Using VASP and r2SCAN, a series of runs was performed on Mg3Te2Se (Imm2) to locate the biaxial strain in the (010) plane at which its volume per atom equals 31.81 Å³ within 0.04 Å³. The setting may take the values 0, +0.75, +1.5 and +2.25 % and no others.

The first run, at 0 %, gives 31.00 Å³. So far the value is too low. It is known that stretching a crystal usually gives it more volume. The search therefore continues with +0.75 %, and the result is 31.27 Å³.

A linear estimate from the last two results places the target near +2.25 %, so the next run is made at +2.25 %, yielding 31.83 Å³. The result is within the tolerance, so no further runs are needed. The search required three runs in total.